**Screening of crystals of space group I4_1/amd for a target maximum zone-centre phonon frequency without LO shift**

Among 10 crystals of space group I4_1/amd, we seek a crystal whose maximum zone-centre phonon frequency without LO shift equals 904.48 cm⁻¹ to within 20.00 cm⁻¹. Candidates are calculated one after the other with PBE, using GPAW.

The following table lists the candidates together with their volume per atom, taken from earlier calculations.

| candidate | volume per atom (Å³) |
|---|---|
| Sn | 28.2 |
| TiO2 | 11.7 |
| Si | 15.4 |
| YInN2 | 13.9 |
| CsReSe4 | 40.9 |
| YAlN2 | 12.0 |
| SiO2 | 8.9 |
| ZrO2 | 14.5 |
| Ge | 19.2 |
| CsReS4 | 36.5 |

Earlier results for crystals of space group I4_1/amd show that those with a larger volume per atom mostly have a lower maximum zone-centre phonon frequency without LO shift. This guides the choice of the next candidate.

Starting with TiO2, one obtains 605.24 cm⁻¹. This is too low, so a crystal with a smaller volume per atom is taken next: SiO2, with a volume per atom of 8.9 Å³. It gives 894.22 cm⁻¹. This is the crystal that was looked for, and the search stops here.